The target is a volume per atom of 25.535 Å³ for GaIn4Sb4As (R-3m), with a tolerance of 0.040 Å³. The setting to be varied is the pressure. All runs use PBEsol in VASP. Runs are possible at 0, 0.5, 1 and 2 GPa, and at no other setting.

We begin at 0 GPa. The result is 25.619 Å³. So far the result is too high. It is known that pressure lowers the volume per atom. The search therefore moves to 0.5 GPa. The value there is 25.414 Å³. No available setting meets the target. The results for 0 GPa and 0.5 GPa enclose 25.535 Å³, yet both fall outside the tolerance. Of these, 0 GPa comes nearest, with 25.619 Å³. Linear interpolation places the target at about 0.20 GPa.